Selecting from crystals of space group P-6m2 by elastic constant C44

The question is which of 12 crystals of space group P-6m2 has an elastic constant C44 of 111.6 GPa, within 4.0 GPa. The elastic constant C44 is calculated for one candidate at a time with PET-OMat-S in UPET. Each candidate's mean nearest-neighbour distance, known from earlier calculations, appears in the following table.

| candidate | mean nearest-neighbour distance (Å) |
|---|---|
| Sc2TlBi3 | 3.0585 |
| GdYN2 | 2.3398 |
| La2Co2I | 2.8395 |
| VMoB4 | 1.9058 |
| CdNi6Hg2Pb3 | 2.6639 |
| ScNbInC | 2.4525 |
| FeNiIr2 | 2.5593 |
| Ni2CuMo | 2.5448 |
| NiPd2PtGe2 | 2.5367 |
| TaNi6Si3Ge3 | 2.4324 |
| ScVInC | 2.3641 |
| ScTaInC | 2.4398 |

For crystals of space group P-6m2, earlier results point to a link: a larger mean nearest-neighbour distance usually comes with a lower elastic constant C44. The search uses this as a guide. For ScVInC, the first candidate, the elastic constant C44 comes out as 58.5 GPa. Too low. Next comes VMoB4, whose mean nearest-neighbour distance is smaller, at 1.9058 Å, and its result is 216.4 GPa. A straight line through the last two results puts the target at a mean nearest-neighbour distance of about 2.2100 Å. Of those left, GdYN2 comes nearest (2.3398 Å), and it gives 82.3 GPa. After three runs, the screen ends without a match. Going by the results so far and the rule that guided the search, the wanted crystal should have a mean nearest-neighbour distance between 1.9058 Å and 2.3398 Å, yet none of the untried candidates falls in that range. The closest result was that of GdYN2, with 82.3 GPa.